We seek, among 11 films that contain magnesium, a crystal with a surface energy of 1.44 J/m² to within 0.06 J/m². Each candidate is calculated in turn with PBEsol, using the unnamed plane-wave code.

Earlier calculations provide the mean nearest-neighbour distance for every candidate, as collected below.

```
candidate	crystal structure	film	mean nearest-neighbour distance (Å)
MgSc2GeO6(010)	P2_1/c	8.0 Å	1.9128
LiMgAs(100)	P4/nmm	11.8 Å	2.5567
MgCdS2(11-20)	P3m1	6.1 Å	2.4169
MgZn4SeS4(11-20)	R3m	5.8 Å	2.2934
MgZn2Te3(100)	Imm2	4.4 Å	2.5873
Mg2SnS3(010)	Immm	13.7 Å	2.6170
Mg3RuC4(100)	Immm	3.4 Å	1.7636
MgZnO2(100)	Cmmm	11.6 Å	1.9133
Mg2SbN3(110)	Cmc2_1	10.2 Å	1.9864
Mg2Zn3TeSe4(11-20)	R3m	8.2 Å	2.4588
Mg2C(110)	antifluorite	7.7 Å	2.2735
```

Earlier results for films that contain magnesium show that those with a larger mean nearest-neighbour distance mostly have a lower surface energy. This guides the choice among the candidates.

The first candidate is Mg2SbN3(110), whose surface energy comes out as 1.68 J/m². Since the result exceeds the target, we turn to a larger mean nearest-neighbour distance and take Mg2C(110), with 2.2735 Å, which gives 1.42 J/m². The value lies within the tolerance, so this is the crystal the search was meant to find.